Runs with PBE in CP2K are used to find a crystal with an ionisation energy of 6.3 eV, within 0.1 eV. There are 9 films with (11-20) faces to choose from, and they are calculated one at a time. The crystal structures had been relaxed with PBEsol before these calculations.

For each candidate, the band gap is already known from previous calculations. The table collects these values.

| candidate | crystal structure | film | band gap (eV) |
|---|---|---|---|
| CdAs2O6(11-20) | P-31m | 9.8 Å | 1.46 |
| Mg3ZnO4(11-20) | R-3m | 7.5 Å | 1.33 |
| SnPbTeSe(11-20) | R3m | 6.6 Å | 0.34 |
| Al2GaAs3(11-20) | P3m1 | 6.0 Å | 0.25 |
| Si2GeSn(11-20) | P3m1 | 6.1 Å, H-capped | 1.96 |
| LiAlS2(11-20) | P3m1 | 7.5 Å | 2.75 |
| CaAlInO4(11-20) | R3m | 6.8 Å | 2.13 |
| Y2SeC(11-20) | – | 7 Å, Se at the surface | 0.78 |
| Al2GaInP4(11-20) | R3m | 3.9 Å | 2.10 |

The choice of candidates is guided by earlier results. For films with (11-20) faces, those with a larger band gap mostly have a higher ionisation energy.

The first candidate is Si2GeSn(11-20). Its ionisation energy comes out as 4.8 eV. This result is too low. A crystal with a larger band gap is therefore next. This is LiAlS2(11-20), with a band gap of 2.75 eV. It gives 6.3 eV. This value is close enough to the target. No further crystal is checked.